# Search among crystals of three elements for a given volume per atom

One candidate at a time, the volume per atom of 12 crystals of three elements is calculated with SevenNet-l3i5 in SevenNet until one lies within 0.700 Å³ of 10.850 Å³. The following table gives the mean atomic mass of each candidate, which is already known.

| candidate | structure | mean atomic mass (u) |
|---|---|---|
| SrSnO3 | cubic perovskite | 50.9 |
| Zn5CdO6 | P3m1 | 44.6 |
| Na2CuO2 | Immm | 28.3 |
| GaNO4 | P3_221 | 24.6 |
| MgBi2O6 | C2/m | 59.8 |
| CdPbP2 | P-4m2 | 95.4 |
| CsRbGa6 | Cm | 79.6 |
| LuNbO4 | P2/c | 55.3 |
| In3AsP2 | I-4m2 | 80.2 |
| TaNb3N4 | R-3m | 64.5 |
| Ge2SnTe3 | I4/mmm | 107.8 |
| NaTaO3 | Amm2 | 50.4 |

Earlier results for crystals of three elements show that those with a higher mean atomic mass mostly have a larger volume per atom, and this guides the choice.

First in line is Ge2SnTe3, whose volume per atom is 29.197 Å³.

The value lies above the target, so the search turns to a lower mean atomic mass and takes Zn5CdO6, at 44.6 u. This gives 13.116 Å³.

From a linear estimate through the last two results, the target lies near a mean atomic mass of 35.7 u. The closest remaining candidate is Na2CuO2, at 28.3 u, which gives 13.406 Å³.

Contrary to expectation, the value for Na2CuO2 is further from the target, showing that the mean atomic mass is not the only factor. The search continues from here. Since the result is above the target, the next candidate has a lower mean atomic mass. The choice is GaNO4 (24.6 u), which gives 10.683 Å³.

Its value matches the target of 10.850 Å³ within the tolerance, so the search ends here.